At what biaxial strain in the (001) plane does the strain normal to the plane of ScAlO3 (Pnma) reach -1.5 %, to within 0.2 %? We answer this with calculations using PET-MAD-S 1.6 in UPET. The calculations can be carried out only at the following settings: -2.4, -1.2, +1.2 and +2.4 %.

The first run, at -2.4 %, gives 1.6 %. Our value is too high at this stage. Since a crystal that is stretched in a plane usually gets thinner across it, the next setting to try is +1.2 %, and it gives -0.8 %.

From a linear estimate, about +2.2 % should hit the target. The closest available setting is +2.4 %, and its result is -1.5 %. This lies within the tolerance, so we are finished after three runs.